### Finding the shear strain between [11-20] and [1-100] at which GaSe (R3m) reaches a given band gap

The question is at which shear strain between [11-20] and [1-100] the band gap of GaSe (R3m) reaches 2.282 eV, within 0.010 eV. I answered it with HISS calculations in the unnamed code. The geometries come from a prior relaxation with HSE06+D3. The available settings for runs are 0, +1.5, +3 and +4.5 %, and no others.

The first run, at +1.5 %, gives 2.218 eV.

Since the result is too low and a single run shows no direction, I ran +3 % next. It gives 2.151 eV.

From a straight line through the last two points, the target falls at about +0.1 %. At 0 %, the nearest setting, the result is 2.282 eV.

That is close enough to 2.282 eV, so no further runs are needed.